It is to be determined at which pressure a volume per atom of 10.83 Å³ ± 0.03 Å³ is obtained for ZrGeO4 (P-4m2). MACE-MPA-0 calculations are run in MACE 0.3.16 for this. Runs may be carried out at 0, 3, 6 and 12 GPa, and at no other settings.

At 0 GPa, a value of 11.04 Å³ is found in the first run. Because pressure lowers the volume per atom, a value that is too high indicates on which side the next setting should lie. The setting 3 GPa was taken and yielded 10.84 Å³. Since the tolerance is satisfied, the search stops at this point, after two runs.